## Screening sheets that contain sulfur for a specified minimum direct gap

Find, among 13 sheets that contain sulfur, one with a minimum direct gap of 1.82 eV within 0.08 eV. Each candidate is calculated in turn with LDA in CP2K.

Below, mean nearest-neighbour distance for each candidate, taken from earlier calculations.

```
candidate              form  mean nearest-neighbour distance (Å)
InS            single layer                               2.5003
Sc2TeSeS       single layer                               2.6064
Sc2In2Te2SeS3  single layer                               2.5988
Ga4Se3S        single layer                               2.3893
Sn2SeS         single layer                               2.6046
AlBiS3             2 layers                               2.4058
GeSn2S6        single layer                               2.4355
BiSb3Te3S3         2 layers                               2.8400
Pb4SeS3        single layer                               2.7234
ZrPbS2F2       single layer                               2.3822
Ge4SeS3        single layer                               2.4120
As2Te2S        single layer                               2.7231
AlS            single layer                               2.2903
```

Guide: in earlier results for sheets that contain sulfur, the minimum direct gap is mostly smaller where the mean nearest-neighbour distance is larger. The first candidate is AlS, with a minimum direct gap of 3.03 eV. To bring the value down, we choose a larger mean nearest-neighbour distance. InS has 2.5003 Å and gives 2.00 eV. A linear estimate places the target at about 2.5370 Å in mean nearest-neighbour distance. Of the remaining crystals, Sc2In2Te2SeS3 (2.5988 Å) is nearest. Result: 0.20 eV. After three runs, the search for 1.82 eV stops without a match. The results and the search rule require a mean nearest-neighbour distance between 2.5003 Å and 2.5988 Å, and none of the remaining candidates lies in that interval. The nearest value found was 2.00 eV, for InS.